The task is to find the strain along [110] under uniaxial stress that gives Li2LuCl5 (I4/m) a minimum direct gap of 4.534 eV. The result may differ from the target by 0.006 eV. Each run uses WC in SIESTA. The only settings that can be computed are -2.25, -1.5, -0.75 and 0 %.

The first setting tried is 0 %. The calculation gives 4.547 eV.

With the starting setting at the edge of what is available and its result above the target, the search can only proceed in one direction. It moves to −0.75 %, where the calculation returns 4.519 eV.

The settings −0.75 % and 0 % are neighbours. The target of 4.534 eV lies between their results. Neither result is within the tolerance. The closer one comes from 0 %, with 4.547 eV. A straight line between the two results reaches the target at about −0.35 %.